Log: screening crystals that contain boron by effective hole mass

Goal: among 15 crystals that contain boron, one with an effective hole mass of 1.562 mₑ, within 0.050 mₑ. I run PBEsol in VASP 6.6.1 on the candidates one after the other. From earlier calculations I already have the band gap of each candidate:

| candidate | band gap (eV) |
|---|---|
| B3SbP2 (I-4m2) | 0.4 |
| BP (zinc blende) | 1.1 |
| GaCu2BTe4 (I-4) | 0.7 |
| AlGaB2O6 (R32) | 4.6 |
| Al6GaBP8 (F-43m) | 1.0 |
| LaB2BrO4 (P-1) | 3.7 |
| AlInBN3 (P2_1) | 2.3 |
| B6Bi (R-3m) | 0.8 |
| B4AsP3 (P-43m) | 1.0 |
| Zn6AlGa2BN8 (P1) | 0.8 |
| B6Sb5P (P31m) | 0.7 |
| KBe2BCl2O3 (R32) | 5.7 |
| CuBTe2 (I-42d) | 1.0 |
| ScIn3B2N6 (Cm) | 0.5 |
| Al2BSbAs2 (Imm2) | 0.7 |

From what I have seen before for crystals that contain boron, the band gap and the effective hole mass tend to rise together. I pick candidates on that basis. First run: ScIn3B2N6, with an effective hole mass of 0.318 mₑ. That is too low, so next is a crystal with a larger band gap: LaB2BrO4, at 3.7 eV. It gives 1.556 mₑ. The result for LaB2BrO4, 1.556 mₑ, is close enough to 1.562 mₑ. That took two runs.